Searching crystals that contain gallium for a given band gap

Which of 15 crystals that contain gallium has a band gap of 3.33 eV, within 0.10 eV? The band gap is calculated with SCAN in VASP 6.6.1, one candidate at a time.

Known mean atomic masses of the candidates:

```
candidate           mean atomic mass (u)
KGaIn2 (F-43m)                     84.62
GaAlN2 (P3m1)                      31.18
KGaF4 (I-4m2)                      30.80
Ga2PN (P-4m2)                      46.11
Ga3Pt2 (P-3m1)                    119.87
YAl6GaN8 (C2/m)                    27.04
Ga2AsP (P-4m2)                     61.34
GaTlSb2 (P4/mmm)                  129.41
Ga4AsN3 (P-43m)                    49.48
GaSb (zinc blende)                 95.74
Li2GaRhO4 (P-3m1)                  31.31
Cr3GaO (Pm-3m)                     48.34
GaAlSb2 (P3m1)                     85.06
Al3GaP4 (Pm)                       34.32
GaAs (wurtzite)                    72.32
```

For crystals that contain gallium, earlier results suggest that a higher mean atomic mass usually comes with a smaller band gap, so the choice follows that trend.

The calculation for Ga2AsP, the first candidate, gives a band gap of 1.36 eV. The last value is too low. Choosing a lower mean atomic mass leads to YAl6GaN8, with a mean atomic mass of 27.04 u, which gives 3.31 eV. Its result lies within the tolerance, so this is the crystal that was looked for.